Using LDA in CP2K, we calculate the volume per atom of 13 crystals of three elements one by one until one reaches 12.34 Å³ within 0.80 Å³.

The mean atomic mass is available for all candidates:

| candidate | structure | mean atomic mass (u) |
|---|---|---|
| KNa2Sb | Heusler | 52 |
| BSbAs2 | P-3m1 | 71 |
| La3AlC | Pm-3m | 91 |
| YH3O3 | P6_3/m | 20 |
| AlPN2 | P-6m2 | 21 |
| InNi2Ag | Heusler | 85 |
| Zn3HgSe4 | R3m | 89 |
| CdHgS2 | P-4m2 | 94 |
| MgCdSe2 | P-4m2 | 74 |
| ZnHg3Te4 | P-43m | 147 |
| BiSbI | Cm | 153 |
| InCuI4 | P2/m | 114 |
| Ti2SiC | P6_3/mmc | 34 |

In earlier results for crystals of three elements, the volume per atom is mostly larger where the mean atomic mass is higher. This is used to pick candidates.

Zn3HgSe4 comes first and gives 23.29 Å³.

Above target. The next candidate, Ti2SiC, has a lower mean atomic mass of 34 u and gives 12.30 Å³.

This is the crystal that was looked for, and the search ends.